At which biaxial strain in the (010) plane does GeSnO4 (Cmmm) attain a maximum zone-centre phonon frequency without LO shift of 692.79 cm⁻¹ within 2.00 cm⁻¹? I address this question with CHGNet 0.3.0 in the chgnet package. The settings available to me were -3, -1.5, 0, +1.5 and +3 %, and I have no results in between.

My first run, at 0 %, gives 734.48 cm⁻¹.
The value lies above the target. With only one point I cannot tell the direction, so I try −3 % next and obtain 756.41 cm⁻¹.
Since the last step went the wrong way, I run at +1.5 % on the other side and find 698.92 cm⁻¹.
The last step helped but did not go far enough. A run further on, at +3 %, yields 692.67 cm⁻¹.
The result agrees with 692.79 cm⁻¹ within the tolerance, which concluded the search. In total I made four runs.
I estimate by interpolation between the runs that 692.79 cm⁻¹ exactly is reached at about +2.97 %.